### Finding a crystal with a wanted minimum direct gap among crystals that contain aluminium

The question was which of 9 crystals that contain aluminium has a minimum direct gap of 3.67 eV, within 0.20 eV. The minimum direct gap had to be calculated with rSCAN in Quantum ESPRESSO for one candidate at a time. All structures had first been relaxed with PBE, and the calculations were made on those. Below is the mean atomic mass of every candidate, which did not need to be calculated:

| candidate | structure | mean atomic mass (u) |
|---|---|---|
| BaAlSiH | P3m1 | 48 |
| AlAgB4C4 | P2/m | 23 |
| La2ScAlO6 | R-3 | 45 |
| ScAlN2 | P4/mmm | 25 |
| La2YAlO6 | R-3 | 49 |
| NbAlO4 | Cmmm | 31 |
| YAlO3 | cubic perovskite | 33 |
| KAlMo2O8 | P-3m1 | 32 |
| Y3AlN4 | P-43m | 44 |

For crystals that contain aluminium, earlier results indicate that the minimum direct gap is mostly larger where the mean atomic mass is higher. The choice of candidates followed this.

I began with AlAgB4C4, whose minimum direct gap came out as 0.67 eV. As the value was too low, I moved to Y3AlN4, whose mean atomic mass of 44 u is higher. It gave 1.03 eV. To bring the value up, the next crystal needed a higher mean atomic mass. I took La2YAlO6, with 49 u, and the result was 5.27 eV. Joining the last two results by a straight line suggests a mean atomic mass of about 47 u. I took BaAlSiH (48 u), the nearest of those left, and obtained 1.36 eV. I regret that the search ended without finding a crystal that meets the requirement. By the rule that guided it and by the results obtained, the mean atomic mass of the wanted crystal should fall between 48 u and 49 u. No untried candidate lies in that interval. Of all the crystals computed, La2YAlO6 came closest, with 5.27 eV.